**Crystals of space group Cm: selection by minimum direct gap**

The question addressed was which of 13 crystals of space group Cm would have a minimum direct gap of 1.519 eV with a tolerance of 0.060 eV. Calculations with PBEsol in VASP 6.6.1 were performed on one candidate at a time. Earlier calculations had already provided the formation energy for each candidate, as shown below.

```json
[
  {"candidate": "Al5Ga3As4P4", "formation energy (eV/atom)": -0.23},
  {"candidate": "Al3In3As2P4", "formation energy (eV/atom)": -0.34},
  {"candidate": "In2GeSnO7", "formation energy (eV/atom)": -1.65},
  {"candidate": "YSc4In2N7", "formation energy (eV/atom)": -1.38},
  {"candidate": "Sn2Pb3Te4Se", "formation energy (eV/atom)": -0.36},
  {"candidate": "Al6Sb3AsP2", "formation energy (eV/atom)": -0.25},
  {"candidate": "Zn2Cd2Te3S", "formation energy (eV/atom)": -0.42},
  {"candidate": "Ga2Se2S", "formation energy (eV/atom)": -0.59},
  {"candidate": "Tl2Ge2I3Br3", "formation energy (eV/atom)": -0.66},
  {"candidate": "ZnCd3Se4", "formation energy (eV/atom)": -0.57},
  {"candidate": "Ge2SnTe3", "formation energy (eV/atom)": -0.15},
  {"candidate": "Al2Ga5InAs8", "formation energy (eV/atom)": -0.31},
  {"candidate": "Ta2Nb4O15", "formation energy (eV/atom)": -2.78}
]
```

Earlier work on crystals of space group Cm had shown a general tendency for a higher formation energy to accompany a smaller minimum direct gap, and the search followed this tendency.

1. For Al5Ga3As4P4, the first candidate, the calculated minimum direct gap was 0.376 eV.
2. To raise the result, a candidate with a lower formation energy was selected, namely YSc4In2N7 (-1.38 eV/atom). It gave 0.836 eV.
3. As the value fell short of the target, the next candidate was In2GeSnO7, whose formation energy was lower at -1.65 eV/atom. The result was 1.743 eV.

The search, which comprised three runs in total, did not produce the wanted crystal. Its guiding rule and the results obtained up to that point required a formation energy from -1.65 eV/atom to -1.38 eV/atom, and no remaining candidate met this condition. The nearest result, 1.743 eV, belonged to In2GeSnO7.